In this section I look among 10 films with (100) faces that contain oxygen for one whose electron affinity is 2.6 eV, to within 0.1 eV. Each candidate was calculated in turn with PW91, using VASP 6.6.1. The crystal structures used here had previously been relaxed with PBEsol.

From earlier calculations, the band gap of each candidate is already known. I list these values in the following table.

| candidate | crystal structure | film | band gap (eV) |
|---|---|---|---|
| AlNO4(100) | P2_1 | 11.6 Å | 1.99 |
| SnO2(100) | rutile | 7.2 Å | 1.70 |
| ZrTiO4(100) | Pmma | 9.7 Å | 2.21 |
| Ba2CaB2O6(100) | C2/m | 12.6 Å | 2.96 |
| Sc2O3(100) | C2/m | 5.6 Å | 3.83 |
| SnSiO4(100) | P-42_1m | 8.9 Å | 1.99 |
| SiO2(100) | P4_12_12 | 10.1 Å | 2.57 |
| ZrO2(100) | Pca2_1 | 7.9 Å | 3.65 |
| ZrHfO4(100) | P2_1 | 10.1 Å | 3.42 |
| SiGeN2O(100) | P2_1 | 9.6 Å | 2.90 |

For films with (100) faces that contain oxygen, previous results indicate that the electron affinity is mostly smaller when the band gap is larger. This tells me which candidate to take next.

I began with AlNO4(100), for which the electron affinity comes out as 5.4 eV. Too high. The next choice is therefore ZrHfO4(100), with a larger band gap of 3.42 eV. Its result is 3.7 eV. This is too high, so I turned to a crystal with a larger band gap: Sc2O3(100), whose band gap is 3.83 eV. It gives 2.6 eV. The search is over: this is the crystal that meets the target of 2.6 eV.